This entry searches 15 crystals of space group P4/mmm for one whose elastic constant C11 is 411.24 GPa to within 10.00 GPa. Candidates are calculated one after another with MACE-MPA-0, using MACE.

Earlier calculations give the volume per atom of each candidate, as listed in the table below.

| candidate | volume per atom (Å³) |
|---|---|
| MgZnNiAu | 15.2 |
| FeCoNiPt | 12.7 |
| GdPtSn2 | 22.6 |
| TiCu2W | 14.3 |
| ZnNiPd2 | 13.9 |
| WTeO6 | 14.2 |
| HfTaSiC | 14.8 |
| CuGe3TeSe3 | 22.2 |
| Ca2Cr2O5 | 12.4 |
| TaAl5CuW | 14.8 |
| NbVSiC | 12.6 |
| SrCaTa2O6 | 13.2 |
| AlGaIr2 | 13.9 |
| Ba2HfTaO6 | 14.5 |
| TaAlC2 | 10.7 |

Earlier results for crystals of space group P4/mmm show that those with a larger volume per atom mostly have a lower elastic constant C11, and this guides the choice of candidates. The calculation for GdPtSn2, the first candidate, yields an elastic constant C11 of 111.83 GPa. The value is too low, which points to a smaller volume per atom. The next choice, SrCaTa2O6 at 13.2 Å³, yields 362.57 GPa. By a linear estimate from the last two results, the target corresponds to a volume per atom near 11.4 Å³. The closest remaining candidate is TaAlC2 (10.7 Å³), which yields 409.47 GPa. The result lies within the allowed deviation from the target, and this crystal ends the search.